### Determination of the biaxial strain in the (110) plane that gives SiC (zinc blende) a specified band gap

At which biaxial strain in the (110) plane does the band gap of SiC (zinc blende) come to 1.37 eV, within 0.01 eV? Calculations with PBE, performed in VASP 6.6.1, are used to answer this. Calculations are available only at the following settings: 0, +0.75, +1.5 and +2.25 %.

A first calculation at +0.75 % yields 1.31 eV. The result lies below the target. To establish the direction, a second run is carried out at +2.25 %, which yields 1.21 eV. A straight line through the last two runs reaches the target at about -0.15 %. The nearest available setting is 0 %, which gives 1.37 eV. This satisfies the tolerance, and the search is concluded.